Using PBE in VASP, the Debye temperature is calculated for candidates from a set of 13 crystals of four elements, one after another, until one reaches 797.45 K within 20.00 K.

Values of the volume per atom for the candidates are known from earlier calculations and are collected below.

```
candidate           volume per atom (Å³)
Al4SbAs2P (R3m)                     24.4
Zn2CdHgS4 (Cm)                      23.2
MgCdSeS (P3m1)                      26.4
NaLiN2O6 (R-3)                      11.4
Zr2TeSO2 (P2_1)                     17.4
MgZn2Te2Se (P3m1)                   28.9
YAl2GaO6 (R3)                       10.3
HfAl2PbO6 (P4/mmm)                  10.4
GaIn2Sb2As (P3m1)                   32.1
AlGaIn2S6 (R3)                      20.4
MgCd4TeS4 (I-4m2)                   27.2
TiTaAl5Co (P4/mmm)                  15.2
Sc3Al2GaN6 (C2/m)                   10.2
```

Earlier results for crystals of four elements show that those with a larger volume per atom mostly have a lower Debye temperature. This guides the choice of candidates.

1. The first calculation is made for Zn2CdHgS4 and yields 243.78 K.
2. The value falls short of the target. The next choice is Sc3Al2GaN6, which has a smaller volume per atom of 10.2 Å³, and the calculation gives 800.29 K.

Since this result is within the tolerance of the target value, the search among the candidates is complete.